# Finding the strain along [0001] under uniaxial stress that gives Mg2ZnO3 (P-3m1) a chosen volume per atom

The aim is to find the strain along [0001] under uniaxial stress that gives Mg2ZnO3 (P-3m1) a volume per atom of 9.41 Å³, to within 0.01 Å³. Runs with rigid-ion Morse in LAMMPS settle the question. Runs are available only at the following settings: -1, 0, +1 and +2 %.

A first run at 0 % yields 9.37 Å³. At this point the value is too low. We know that stretching a crystal usually gives it more volume. Following that, the next choice is +1 %, and the result is 9.42 Å³. At +1 % the value is 9.42 Å³, which meets the target of 9.41 Å³. This took two runs in all.